At which biaxial strain in its plane does the film height of BiSbTe3 (single layer) come to 7.34 Å, to within 0.02 Å? This question is addressed through r2SCAN calculations carried out in GPAW 26.7.0. The runs are restricted to 0, +1.5, +3 and +4.5 %, and no other settings are available.

The initial run was made at 0 % and produced 7.46 Å. The first run used the setting at one end of the range, and its value came out too high. That leaves only the settings on one side, so +1.5 % is tried next. It gives 7.35 Å. The result is within the tolerance, so no further runs are required.